## Searching crystals with the half-Heusler structure that contain antimony for a given mean nearest-neighbour distance

The aim is to find, among 9 crystals with the half-Heusler structure that contain antimony, a crystal whose mean nearest-neighbour distance is 2.7091 Å to within 0.0100 Å. Candidates were calculated one after another using PBEsol in the unnamed code.

The known mean atomic masses of the candidates are as follows.

| candidate | mean atomic mass (u) |
|---|---|
| LaPtSb | 151.92 |
| ScPtSb | 120.60 |
| GdNiSb | 112.57 |
| TiCoSb | 76.19 |
| YPtSb | 135.25 |
| MnRhSb | 93.20 |
| MnCuSb | 80.08 |
| VFeSb | 76.18 |
| ScPdSb | 91.05 |

Among crystals with the half-Heusler structure that contain antimony, a higher mean atomic mass has in earlier results mostly gone together with a larger mean nearest-neighbour distance, and the search makes use of this.

The search begins with MnCuSb, which gives 2.5868 Å. The next candidate is MnRhSb, selected for its higher mean atomic mass of 93.20 u, since the previous value was too low. Its result is 2.6006 Å. The value lies below the target. ScPtSb, whose mean atomic mass is higher at 120.60 u, is therefore calculated next and gives 2.7331 Å. The last two results define a straight line. It reaches the target at a mean atomic mass of about 115.64 u. Among those left, GdNiSb is closest, at 112.57 u, and gives 2.7312 Å. With four runs completed, the search is closed without a result. The wanted crystal is expected to have a mean atomic mass somewhere between 93.20 u and 112.57 u, according to the results and the rule followed throughout, and no untried candidate meets this condition. The closest value was 2.7312 Å, found for GdNiSb.